Among 16 crystals of three elements, the one with a volume per atom of 28.6 Å³, within 0.9 Å³, was sought by calculating one candidate after another with PET-OMAD-S in UPET. The mean atomic mass, already known for each candidate, is listed in the following table.

| candidate | structure | mean atomic mass (u) |
|---|---|---|
| TiMo3N4 | C2/m | 48.97 |
| WSb2O6 | Aea2 | 58.15 |
| Ga2PN | Cm | 46.11 |
| Nb2Pb3O8 | C2 | 71.95 |
| V6AsN2 | P312 | 45.40 |
| Y2Sc5N7 | C2/m | 35.76 |
| SrNiF6 | R-3m | 32.54 |
| Sc2CdSe4 | I-4 | 74.03 |
| PtTeSe | P3m1 | 133.88 |
| CdSiN2 | R-3m | 42.13 |
| SnPb3Te4 | P4/mmm | 156.34 |
| Sr4Te3Se | Pm-3m | 101.53 |
| Al3Sb2P | P3m1 | 59.24 |
| ScZrGa2 | Pmmm | 68.91 |
| Sr2MgH6 | P-3m1 | 22.84 |
| Cu6GeSn | Pmm2 | 71.58 |

The choice of candidates was guided by a trend seen earlier for crystals of three elements: where the mean atomic mass is higher, the volume per atom is mostly larger as well.

The search begins with Y2Sc5N7, which gives a volume per atom of 12.1 Å³. To raise the value, the search moves to a higher mean atomic mass and takes Sr4Te3Se (101.53 u), which gives 34.5 Å³. A linear estimate based on the last two results suggests a mean atomic mass of about 84.21 u. The nearest remaining candidate is Sc2CdSe4, at 74.03 u, with a result of 28.8 Å³. The search closes with Sc2CdSe4, whose value of 28.8 Å³ meets the target of 28.6 Å³, after three runs.